The question is which biaxial strain in the (0001) plane gives Sn4SeS7 (P3m1) a mean nearest-neighbour distance of 2.5964 Å, within 0.0020 Å. Runs at several settings with PET-MAD-S 1.6+D3(BJ) in UPET answer it. For reference, the available settings are -1.2, 0, +1.2 and +2.4 %, and no others.

We begin at 0 %, which gives 2.5843 Å. A value that is too low calls for a change of setting, and stretching a crystal usually moves its atoms apart. The next choice is +2.4 %, with a result of 2.6091 Å. A linear estimate based on the two most recent runs points to about +1.2 %. Running at the nearest setting, +1.2 %, gives 2.5965 Å. With this, the target of 2.5964 Å is reached within the tolerance, and no further runs are needed.